Using PBEsol in VASP 6.6.1, we look for the biaxial strain in the (110) plane that brings the maximum zone-centre phonon frequency without LO shift of SrF2 (fluorite) to 305.7 cm⁻¹, within 1.0 cm⁻¹. Now, runs can be done at -2, -1, 0, +1 and +2 %, but not at any other setting.

We start at 0 %, which gives 284.2 cm⁻¹. That is too low, and from a single run we can't tell which way to move, so the second run goes at +1 %. It gives 282.8 cm⁻¹. The last step moved us away from the target, so the next run is at −1 %, on the other side. It gives 294.8 cm⁻¹. A straight line through the last two runs reaches the target at about −2.8 %. The nearest setting we can use is −2 %, and it gives 305.1 cm⁻¹. That is within the tolerance of the target, so the search stops here.